Using PBEsol in VASP, we calculate the Debye temperature of 9 crystals with the rock-salt structure one by one until a value of 334.1 K, within 10.0 K, is found.

For all candidates, the mean atomic mass is known in advance, as given in the following table.

| candidate | mean atomic mass (u) |
|---|---|
| CaTe | 83.8 |
| CaS | 36.1 |
| YSb | 105.3 |
| CaO | 28.0 |
| CaSe | 59.5 |
| SnP | 74.8 |
| AlP | 29.0 |
| MgS | 28.2 |
| YP | 59.9 |

Among crystals with the rock-salt structure, a higher mean atomic mass has mostly gone together with a lower Debye temperature in earlier results, and the choice of candidates is guided by this. A first calculation for YP yields 435.3 K. The result lies above the target. Moving to a higher mean atomic mass, we calculate CaTe (mean atomic mass 83.8 u) and find 250.2 K. A linear estimate from the last two results places the target near a mean atomic mass of 73.0 u. The closest remaining candidate is SnP (74.8 u), which yields 335.3 K. This value agrees with the target of 334.1 K within the tolerance, so this crystal is the one looked for.